### Target in-plane stress of Si3GeO8 (C2) and the corresponding biaxial strain in the (001) plane

An in-plane stress of −0.6 GPa, within 0.1 GPa, was sought for Si3GeO8 (C2) by varying the biaxial strain in the (001) plane. All runs were performed with PBEsol in VASP. Results can be obtained at -2.4, -1.2, +1.2 and +2.4 %, and at no other settings.

At +2.4 %, the first calculation yielded 1.1 GPa. The result up to this point was too high. This, together with the fact that more stretching needs more tensile stress, led to +1.2 % being calculated next, and 0.6 GPa was obtained.

According to a straight line through the two latest results, the target lies at about −1.7 %. At −1.2 %, the nearest possible setting, −0.6 GPa was obtained. With this, the target was reached to within the tolerance after three runs in total.